**Search over biaxial strain in the (001) plane for a wanted in-plane stress of TiSiC2 (Cm)**

For TiSiC2 (Cm), the biaxial strain in the (001) plane was sought at which the in-plane stress equals 7.858 GPa, within 0.800 GPa. The answer was obtained from PBE calculations in the unnamed plane-wave code. No runs can be made at settings other than -2.4, -1.2, +1.2 and +2.4 %.

A first run was made at +1.2 % and gave 3.921 GPa. So far the value is too low. The next setting, +2.4 %, was picked on the side indicated by the fact that more stretching needs more tensile stress, and it gave 7.649 GPa. This agrees with the target of 7.858 GPa within the tolerance. In total, two runs were made.